We seek the strain along [0001] under uniaxial stress at which Cs2Ba3Sr3 (R3m) has a density of 2.94 g/cm³, to within 0.01 g/cm³, and we use PBE in VASP 6.6.1 to find it. The calculations cover only the settings -2, -1, 0, +1 and +2 %.

We begin at 0 % and obtain 2.91 g/cm³. The value so far is too low. Since stretching a crystal usually lowers its density, the next run moves to -2 %, which gives 2.96 g/cm³. Drawing a straight line through the last two results, we expect the target at about -1.2 %. The nearest setting we can use is -1 %, which yields 2.94 g/cm³. The result is close enough to the target of 2.94 g/cm³, so no further run is needed.